**The biaxial strain in the (0001) plane needed for a given volume per atom of ZrHfCN (R3m)**

Here I looked for the biaxial strain in the (0001) plane that gives ZrHfCN (R3m) a volume per atom of 11.86 Å³, allowing a deviation of 0.02 Å³. All runs used MACE-MPA-0 in MACE 0.3.16. Keep in mind that we can only run the calculations at -2.4, -1.6, -0.8 and 0 %, so the answer has to be one of those settings.

Starting at 0 %, the value is 12.27 Å³. The current result is too high, and stretching a crystal usually gives it more volume. Putting those two together, the next setting to try was −0.8 %. It gave 12.13 Å³. From the last two runs, a linear estimate gives about −2.34 %. Taking the nearest available setting, −2.4 %, the result is 11.87 Å³. Since this is within the tolerance, the search is finished, with three runs in total.

If it helps, this table lists each run from the first to the last.

\begin{tabular}{lr}
\hline
strain (\%) & volume per atom (Å³) \\
\hline
0 & 12.27 \\
-0.8 & 12.13 \\
-2.4 & 11.87 \\
\hline
\end{tabular}